Selection from crystals of space group Cmmm by mean nearest-neighbour distance

Among 8 crystals of space group Cmmm, one with a mean nearest-neighbour distance of 2.1683 Å within 0.0030 Å is searched for. Each candidate is calculated in turn with OFR2 using VASP.

Each candidate is listed below together with its known mean atomic mass.

```
candidate  mean atomic mass (u)
ZrTi2N                     50.2
ZrTi2C                     49.7
Bi4TeSO4                  106.0
Hf2TiN                    104.7
ZrHf2N                    115.6
Hf2NbN                    116.0
Hf2TaN                    138.0
ZrTi2O                     50.7
```

The choice is guided by a trend seen in earlier results for crystals of space group Cmmm: the mean atomic mass and the mean nearest-neighbour distance mostly rise together. For ZrTi2N, the first candidate, the mean nearest-neighbour distance comes out as 2.1135 Å. This is too low, so a crystal with a higher mean atomic mass is taken next: Hf2TiN, with 104.7 u. It gives 2.1688 Å. With two runs made in total, this crystal is identified as the one sought.